For Ag3Sb (Pmm2), the biaxial strain in the (001) plane was varied to bring the volume per atom to 19.015 Å³, within 0.008 Å³. Each run was a PET-OMAD-S calculation in UPET 0.3.1. Because runs were possible at 0, +0.5, +1 and +1.5 % only, the search was restricted to this set of settings.

A first run was made at 0 %. It gave 18.859 Å³. At this point the value was too low. From physics, stretching a crystal usually gives it more volume. Following this, +0.5 % was run next and gave 18.912 Å³. The last two runs, joined by a straight line, pointed to about +1.47 %. Since the nearest available setting was +1.5 %, the run was made there. It gave 19.020 Å³. This met the target of 19.015 Å³ within the tolerance, so the search was complete.